**The minimum direct gap across crystals of space group Cm and the search for a target value**

We search 13 crystals of space group Cm for a minimum direct gap of 1.318 eV. The tolerance is 0.050 eV. Candidates are calculated one at a time with LDA in CP2K 2026.2.

The following table lists the formation energy of the candidates. All values come from earlier calculations.

```
candidate    formation energy (eV/atom)
Al2GaIn2N5                       -0.911
Zn5PbSe3S3                       -0.663
MgTiO3                           -3.133
Sc2Sb2Te3S3                      -0.855
AlGa2In2As5                      -0.302
Sb2As2Te3S3                      -0.110
Al2GaIn2P5                       -0.420
Al5GaAs2P4                       -0.547
Al5Sb2As2P                       -0.373
Ga4Se3S                          -0.613
AlIn3N4                          -0.535
AlGaInAs3                        -0.338
Al3B3PN5                         -0.861
```

Earlier results for crystals of space group Cm show a trend. Those with a higher formation energy mostly have a smaller minimum direct gap. We use this to guide the choice. We start with AlGa2In2As5. The result is 0.300 eV. Below the target, so we move to a lower formation energy. Al2GaIn2N5 (-0.911 eV/atom) yields 1.331 eV. That crystal meets the target of 1.318 eV. The search ends after two runs.